Lattice parameter a of Co4NiSi10 (Immm) as a function of pressure

For Co4NiSi10 (Immm), the pressure is sought at which the lattice parameter a equals 3.6995 Å within 0.0040 Å. All runs use LDA in CP2K. Of all possible settings, only 0, 2, 4 and 8 GPa are covered by calculations.

At 8 GPa, the starting point, the result is 3.6862 Å.

The value so far is too low. Since pressure usually shortens the lattice parameters, the next setting is 2 GPa, on the side this points to. It gives 3.7192 Å.

A straight line through the last two runs reaches the target at about 5.6 GPa. The nearest available setting is 4 GPa, which gives 3.7078 Å.

The target of 3.6995 Å lies between the results for the neighbouring settings 4 GPa and 8 GPa, but neither result is within the tolerance. The closest is 4 GPa, with 3.7078 Å. A straight line between the two results reaches the target at about 5.5 GPa.

For reference, the runs appear here in the order in which they were made.

```
pressure (GPa)   a (Å)
8               3.6862
2               3.7192
4               3.7078
```